A crystal with a target ionisation energy among films with (010) faces

Among 15 films with (010) faces, a crystal with an ionisation energy of 5.313 eV is sought, with a tolerance of 0.100 eV. Each candidate is calculated in turn, using AM05 in SIESTA. Structural relaxation preceded these calculations and was done with PBEsol.

The band gap of each candidate is known from earlier calculations. The following table lists these values.

| candidate | crystal structure | film | band gap (eV) |
|---|---|---|---|
| SiGeAs2O(010) | Cc | 6.3 Å | 0.934 |
| GaInS3(010) | Cc | 10.0 Å | 0.606 |
| In3SbP2(010) | Imm2 | 12.9 Å | 0.621 |
| VTlO3(010) | Pbcm | 5.5 Å | 3.102 |
| SiSn(010) | Cm | 8.4 Å, H-capped | 1.044 |
| ZrO2(010) | Pnma | 6.8 Å | 3.501 |
| MgSiN2(010) | Pna2_1 | 12.9 Å | 3.152 |
| TiPdSi2(010) | Pmc2_1 | 4.8 Å | 0.187 |
| SrCaCd4Sb4(010) | C2/m | 9.4 Å | 0.870 |
| Ge2PNO(010) | Cc | 9.3 Å | 1.295 |
| SnPb2TeSe2(010) | Imm2 | 9.3 Å | 0.496 |
| TaAlO4(010) | Pbcn | 16.9 Å | 3.141 |
| AlGaIn3P5(010) | Cm | 8.1 Å | 1.291 |
| MgSnO2(010) | P2_1/m | 7.0 Å | 1.695 |
| YTaO4(010) | P2/c | 10.8 Å | 4.074 |

Within films with (010) faces, earlier results show a trend. Those whose band gap is larger mostly have an ionisation energy that is higher. This trend guides which candidate is taken next. The first candidate is TaAlO4(010). Its ionisation energy comes out as 6.886 eV. Since the result is too high, AlGaIn3P5(010) is chosen next for its smaller band gap of 1.291 eV. It yields 5.232 eV. The target was 5.313 eV, and this result lies within the tolerance. This crystal is therefore the one that was sought.